# Target band gap within a group of crystals that contain mercury

Among 14 crystals that contain mercury, which one has a band gap of 1.500 eV, within 0.040 eV? TASK calculations in GPAW are run for one candidate at a time. Relaxation of the structures was done earlier, with PBEsol. The mean atomic mass is known for all candidates and is given here.

| candidate | structure | mean atomic mass (u) |
|---|---|---|
| BeHg2Te2S | Imm2 | 116.2 |
| HgCdSe2 | Pmn2_1 | 117.7 |
| CdHg2PbSe4 | P3m1 | 129.6 |
| HgCdSe2 | P3m1 | 117.7 |
| HgCdTe2 | P-4m2 | 142.1 |
| Hg2SeS | P3m1 | 128.1 |
| Mg5Cd2Hg3TeSeS8 | Pm | 70.6 |
| CdHgS2 | Pmn2_1 | 94.3 |
| CdHgS2 | P3m1 | 94.3 |
| CdHgTeSe | Pmm2 | 129.9 |
| ZnCdHgS3 | P3m1 | 79.1 |
| Cd3HgTe4 | P3m1 | 131.0 |
| CdHg2Te2S | Imm2 | 133.5 |
| Au2HgSiTe3S | Cm | 129.7 |

For crystals that contain mercury, earlier results indicate that the band gap is mostly smaller where the mean atomic mass is higher. The search uses this to decide which candidate to try. The search starts with CdHgTeSe. The result is 0.732 eV. This is too low. The next candidate is CdHgS2 (Pmn2_1), whose mean atomic mass is lower, at 94.3 u. It gives 1.477 eV. This is the crystal searched for. The search ends.